Using PET-MAD-S 1.6 in UPET 0.3.1, the shear strain between [001] and [100] was adjusted from run to run to bring the mean nearest-neighbour distance of Pd2SiGe (Pmc2_1) to 2.464 Å, within 0.001 Å. The available settings are limited to 0, +1.8, +3.6 and +5.4 %.

At 0 %, the starting point, the result is 2.466 Å. The first run used a setting at one end of the available range, and its value was too high. Only settings on one side therefore remain, and the next is +1.8 %, which gives 2.464 Å. This is within the tolerance of the target, so the search ends here.